Screening of crystals that contain caesium for a set Debye temperature

Here, 12 crystals that contain caesium are candidates, and the task is to find one whose Debye temperature is 150 K, within 7 K. Debye temperature is calculated for each in turn with MACE-MPA-0 in MACE 0.3.16.

For the candidates, earlier calculations provide the mean nearest-neighbour distance listed here.

| candidate | structure | mean nearest-neighbour distance (Å) |
|---|---|---|
| Cs2NaLiSiO4 | P1 | 2.0744 |
| Cs2Na2Sb2O5 | Cm | 2.1917 |
| Cs2NaCuO2 | C2/m | 2.2265 |
| Cs2Y2Hg2SeS5 | Amm2 | 2.7598 |
| CsGaCl3 | cubic perovskite | 2.8317 |
| Cs3RbPb4Br12 | Pm | 3.1494 |
| CsMn2B2 | I4/mmm | 2.3422 |
| Cs2MoCl6 | Fm-3m | 2.7252 |
| CsLiBi2O6 | R3 | 2.2055 |
| Cs2GaAuI6 | P4/mmm | 3.1481 |
| CsAsH2O4 | P2_1 | 1.5045 |
| CsSnPbCl5 | Fmmm | 2.8310 |

Guiding the choice here is a trend from earlier results for crystals that contain caesium, in which a larger mean nearest-neighbour distance mostly comes with a lower Debye temperature.

1. The first candidate is Cs2NaCuO2, with a Debye temperature of 135 K.
2. Too low. Next comes Cs2Na2Sb2O5, whose mean nearest-neighbour distance is smaller at 2.1917 Å, and it gives 142 K.
3. Cs2NaLiSiO4 follows, as its mean nearest-neighbour distance of 2.0744 Å is smaller and the last result was too low. The result is 232 K.

After three runs, no crystal matching the target of 150 K was found. The results and the search rule place the required mean nearest-neighbour distance between 2.0744 Å and 2.1917 Å. No remaining candidate lies in this interval. Closest so far: Cs2Na2Sb2O5, with 142 K.